I looked for the pressure at which the lattice parameter c of ScZnInO4 (R3m) hits 26.545 Å (tolerance 0.030 Å), using PBE in CP2K 2026.2. Runs are only available at 0, 2, 4 and 8 GPa.

First run at 0 GPa, result 26.868 Å. Pressure usually shortens the lattice parameters. With the current value too high, that points to 2 GPa, and the run there gives 26.709 Å. The last two runs, joined by a straight line, put the target near 4.1 GPa. The closest available, 4 GPa, gives 26.556 Å. That is within the tolerance, so the search stops here.